Goal: a lattice parameter c of 5.9303 Å for NiPtSiGe (Pm), within 0.0090 Å, set by pressure. All runs are WC calculations in SIESTA 5.4.2. The answer must come from runs at 0, 5, 10 and 15 GPa, since these are the only settings that can be computed.

At 10 GPa, the result is 5.8112 Å.

Pressure usually shortens the lattice parameters. As the value is too low, 0 GPa is the next setting to try. It gives 5.9342 Å.

With this result inside the tolerance, the search ends. It took two runs.